# Minimum direct gap of BaCaTi2O6 (Imm2) as a function of strain along [100] under uniaxial stress

At which strain along [100] under uniaxial stress does BaCaTi2O6 (Imm2) attain a minimum direct gap of 2.422 eV, to within 0.005 eV? This was determined from PBE calculations performed with VASP. Calculations are available only at the following settings: -3, -2, -1 and 0 %.

We began at 0 %, which yields 2.463 eV. A value above the target at the limiting setting restricted the search to the settings on the opposite side. Accordingly, -2 % was chosen for the second run, and it gave 2.387 eV. A straight line through the last two runs reaches the target at about -1.1 %. The nearest available setting, -1 %, gives 2.422 eV. This lies within the tolerance of the target value, and the search therefore stops here.

The complete set of runs is given in the following table, ordered as they were performed.

```
strain (%),minimum direct gap (eV)
0,2.463
-2,2.387
-1,2.422
```